This entry determines, by PET-MAD-S 1.6+D3(BJ) calculations in UPET 0.3.1, the biaxial strain in the (001) plane at which Ga3Fe (P4_2/mnm) attains a mean nearest-neighbour distance of 2.358 Å within 0.002 Å. Calculations can be done at -1.5, 0, +1.5 and +3 % and at no other settings.

The first run, at 0 %, gives 2.341 Å.

Because stretching a crystal usually moves its atoms apart, a value that is too low tells me which side to search. I choose +1.5 % and obtain 2.357 Å. With this value inside the tolerance, the search is complete after two runs.